Among 13 crystals that contain zirconium, one is sought whose density of states near the Fermi level equals 0.26 states/eV per atom within 0.02 states/eV per atom. The candidates are calculated one after the other with r2SCAN in GPAW. The geometries used here come from a relaxation carried out beforehand with PBEsol. The mean atomic mass is known for every candidate and is given in the following table.

| candidate | structure | mean atomic mass (u) |
|---|---|---|
| ZrHfN2 | Pmmn | 74.43 |
| ZrVSi2 | Immm | 49.58 |
| Zr6SiSnB | P-6 | 78.33 |
| Zr2In3Au3 | Amm2 | 139.73 |
| ZrTiSi2 | P2_1/m | 48.82 |
| LiZrSiAs | P4/nmm | 50.29 |
| ZrNbWC3 | P3m1 | 67.33 |
| ZrAs | zinc blende | 83.07 |
| Zr2Zn | I4/mmm | 82.61 |
| ZrPtSiP | P4/nmm | 86.34 |
| ZrHf | WC type | 134.86 |
| ZrFe2 | cubic Laves | 67.64 |
| ZrS | P4/nmm | 61.64 |

The choice is guided by earlier results for crystals that contain zirconium: where the mean atomic mass is higher, the density of states near the Fermi level is mostly higher as well.

Starting with ZrS, the calculated density of states near the Fermi level is 0.59 states/eV per atom.

As the value exceeds the target, the next candidate should have a lower mean atomic mass. This is ZrTiSi2, at 48.82 u, which gives 0.26 states/eV per atom.

The result matches the target of 0.26 states/eV per atom within the tolerance, so this crystal is the one looked for, found after two runs.